The minimum optical phonon frequency is to be 96.7 cm⁻¹, within 3.0 cm⁻¹, for one of 15 crystals of space group P2. Candidates are calculated singly with PET-OMat-S, using UPET.

The following table lists the bulk modulus for each candidate, taken from earlier calculations.

| candidate | bulk modulus (GPa) |
|---|---|
| Ti2Al5Ag | 96 |
| Co3Ir4Ru | 224 |
| HfTiTa2Si8 | 159 |
| Zr2TiMoSi8 | 141 |
| Sr2Al5Ga3 | 52 |
| TaNbWSi6 | 191 |
| ZrTiVSi6 | 142 |
| ZrHf2MoO8 | 166 |
| HfTi2MoO8 | 176 |
| TiTaNbSi6 | 164 |
| MgZnMo2O8 | 126 |
| Cd6TeSe3S2 | 48 |
| TiNbVSi6 | 160 |
| HfMn3Fe3Ge6 | 131 |
| GaCuW2O8 | 150 |

Among crystals of space group P2, a higher bulk modulus has mostly gone with a higher minimum optical phonon frequency in earlier results, and we use this to choose.

The calculation for Sr2Al5Ga3, taken first, gives 52.2 cm⁻¹. Since the value falls short of the target, we choose a higher bulk modulus: Ti2Al5Ag (96 GPa), which gives 54.1 cm⁻¹. Too low. We therefore take GaCuW2O8, whose bulk modulus is higher (150 GPa), and obtain 108.4 cm⁻¹. A straight line through the last two results puts the target at a bulk modulus of about 138 GPa. Of those left, Zr2TiMoSi8 is nearest (141 GPa) and gives 158.1 cm⁻¹. For Zr2TiMoSi8 the value moved the wrong way, so the bulk modulus is clearly not the only factor. The search carries on. Since the value exceeds the target, we choose a lower bulk modulus: MgZnMo2O8 (126 GPa), which gives 97.5 cm⁻¹. MgZnMo2O8 meets the target with 97.5 cm⁻¹, after five runs.